We run VASP 6.6.1 with PW91+U at several values of the biaxial strain in the (100) plane until the band gap of Ti3VO8 (C2/m) lies within 0.007 eV of 1.248 eV. We take the crystal structures as relaxed with PBEsol and do not relax them again. Runs are possible only at -1.5, -0.75, 0, +0.75 and +1.5 %, and the search therefore stays within this set.

Starting at +1.5 %, we find 1.272 eV. With the first setting at the edge of the range and its value too high, the search has only one direction to go. It proceeds to +0.75 %, which gives 1.235 eV. Neither +0.75 % nor +1.5 % gives a result within the tolerance, although the target of 1.248 eV lies between them and no setting exists in between. The closer of the two is +0.75 % with 1.235 eV. Drawing a straight line between both results, we estimate +1.01 %.